Among 11 crystals of space group Pm, which reaches a minimum direct gap of 0.67 eV to within 0.10 eV? GPAW calculations with r2SCAN, one candidate at a time, will tell. Table: formation energy of each candidate, from earlier calculations.

```
candidate   formation energy (eV/atom)
K2GeSnI6                        -1.066
Mg7HgTe8                        -0.952
Al3InPN3                        -0.881
Zn7HgTe8                        -0.522
K2GeSnCl6                       -1.545
AlGa7As8                        -0.469
K2GeSnBr6                       -1.352
BaCaZrHfO6                      -3.552
Si4Ge6SnPb                       0.095
Mg3Zn2CdS6                      -1.288
Si5Sn3                           0.117
```

In earlier results for crystals of space group Pm, formation energies and minimum direct gaps mostly move in opposite directions: a higher formation energy, a smaller minimum direct gap. The selection follows this trend. BaCaZrHfO6 comes first and gives 4.25 eV. Above the target. Next is Mg7HgTe8, whose formation energy is higher at -0.952 eV/atom, with a result of 1.82 eV. The value exceeds the target, so the next candidate has a higher formation energy. Si4Ge6SnPb, at 0.095 eV/atom, gives 0.44 eV. Since that is too low, AlGa7As8, with a lower formation energy of -0.469 eV/atom, is next. Result: 1.11 eV. Outcome after four runs: no hit. The expected range for the formation energy is -0.469 eV/atom to 0.095 eV/atom, and no candidate left untried lies in it. The value for Si4Ge6SnPb came closest, at 0.44 eV.